The goal is a formation energy of -1.70 eV/atom, within 0.09 eV/atom. There are 12 crystals that contain magnesium to choose from, and each is calculated with PBEsol in GPAW only when needed.

Each candidate's mean atomic mass is given below. It does not need to be calculated:

| candidate | mean atomic mass (u) |
|---|---|
| MgFeCuMo (P4mm) | 59.91 |
| MgZn4O5 (Cm) | 36.58 |
| RbMgInP2 (P-4m2) | 57.31 |
| MgHf4Pt (C2/m) | 155.56 |
| MgCdSi2As2P2 (C2) | 50.58 |
| Mg2Zn2SeS3 (Amm2) | 44.32 |
| MgGeO3 (R-3) | 28.99 |
| MgZn2O3 (I-4m2) | 33.84 |
| CaMg2 (I4/mmm) | 29.56 |
| SrMgAgN (F-43m) | 58.45 |
| MgZn3CdO5 (Cm) | 41.28 |
| MgHf2B6 (R-3m) | 49.57 |

To pick the next candidate, we use a trend seen in earlier results for crystals that contain magnesium: a higher mean atomic mass mostly comes with a higher formation energy.

First, MgHf4Pt is calculated, giving -0.32 eV/atom.

Too high. A lower mean atomic mass is needed, so MgFeCuMo (59.91 u) is next, giving 0.31 eV/atom.

Moving to MgFeCuMo took the value away from the target. Since mean atomic mass does not tell the whole story, the search continues. Since the result is too high, we pick a crystal with a lower mean atomic mass, namely MgGeO3 (28.99 u), and get -2.23 eV/atom.

A straight line through the last two results puts the target at a mean atomic mass of about 35.44 u. Among the candidates left, MgZn4O5 comes nearest (36.58 u), and it gives -1.69 eV/atom.

Since the result lies within the tolerance, the search is over and this crystal is the one sought.